The aim is to find the pressure giving Ru2SnPbO6 (P4/mmm) a change in volume per atom of -2.70 %, accurate to 0.20 %. Each run is a MACE-MPA-0 calculation in MACE 0.3.16. The runs are restricted to 2.5, 5, 7.5 and 10 GPa. No other settings can be used.

A first calculation at 2.5 GPa yields -1.39 %. The first run used the setting at one end of the range, and its value came out too high. That leaves only the settings on one side, so 5 GPa is tried next. It gives -2.66 %. That meets the target: at 5 GPa, the value is -2.66 %, close enough to -2.70 %, after two runs in all.